The question was which of 12 crystals of space group P2/m has a formation energy of -1.542 eV/atom, within 0.070 eV/atom. The formation energy had to be calculated with PBEsol in VASP for one candidate at a time. From earlier calculations, the volume per atom of every candidate is already known. The values are as follows.

```
candidate	volume per atom (Å³)
IrRuMo2O8	10.77
Al3Cu3AgPt5	13.80
WMo	15.54
PtSnO4	11.47
Zr6HfVN8	11.39
NbV3O8	10.27
MnFe3NiPt3	13.02
AlInCu2O4	11.75
TaFeSe2O2	15.65
ScGaTl2Se4	24.62
NiAgAu2Sn4	20.84
Sn4Pb2Se3S3	25.73
```

The search was guided by a trend seen in earlier results for crystals of space group P2/m, namely that a larger volume per atom mostly comes with a higher formation energy. The first candidate was NbV3O8, for which the formation energy came out as -2.537 eV/atom. That is too low, so I took a crystal with a larger volume per atom next: TaFeSe2O2, with a volume per atom of 15.65 Å³. It gave -1.221 eV/atom. The last two results, taken on a straight line, point to a volume per atom of about 14.34 Å³. With 13.80 Å³, Al3Cu3AgPt5 comes nearest of the remaining candidates, and its result was -0.612 eV/atom. With Al3Cu3AgPt5 the result moved the wrong way, contrary to expectation from the volume per atom. Other factors evidently play a part, and I carried on with the search. As the value was too high, I moved to IrRuMo2O8, whose volume per atom of 10.77 Å³ is smaller. It gave -1.507 eV/atom. This is the crystal sought. The search took four runs in total.